The question was at which biaxial strain in the (110) plane the mean nearest-neighbour distance of Mg2AgPd (P4/mmm) reached 2.7747 Å, within 0.0010 Å. We answered it with PBE calculations in the unnamed plane-wave code. The answer had to come from runs at 0, +1.2, +2.4 and +3.6 %. Those were the only settings allowed.

The search began at 0 %, which gave 2.7971 Å. The first run sat at the edge of the available settings, and its value came out too high. That left one side to search. +2.4 % came next and gave 2.7789 Å. We had moved the right way, though not enough. A run at +3.6 % gave 2.7717 Å. +2.4 % and +3.6 % were neighbouring settings. The target of 2.7747 Å lay between their results. Neither result was within the tolerance. The closer one was +3.6 %, at 2.7717 Å. A straight line between the two results reached the target at about +3.1 %.